## A search for density among crystals that contain cobalt

Among 11 crystals that contain cobalt, which one reaches a density of 11.714 g/cm³, within 0.300 g/cm³? Calculations with PBEsol in VASP 6.6.1 go through them one at a time.

Here is the mean atomic mass of every candidate, which is known beforehand.

```
candidate          mean atomic mass (u)
Ta2CoMo (Heusler)                   129
MgCo2Si (Heusler)                    43
TaNbCo4 (Pmma)                       85
Co3NiIr2 (C2/m)                     103
Co2NiCu2 (Imm2)                      61
CoCu (C2/m)                          61
Al5CoNi (Cm)                         36
Co2SO (P-6m2)                        41
Al6CoCu4Rh (P2/m)                    48
CoSb2 (Pa-3)                        101
CoIrSi (P6_3/mmc)                    93
```

Earlier results for crystals that contain cobalt show that those with a higher mean atomic mass mostly have a higher density, which helps guide the choice.

1. The search opens with MgCo2Si, and the result is 6.304 g/cm³.
2. Below target. Next is TaNbCo4, chosen for its higher mean atomic mass (85 u), and it gives 11.584 g/cm³.

That is a match, which ends the search after two runs.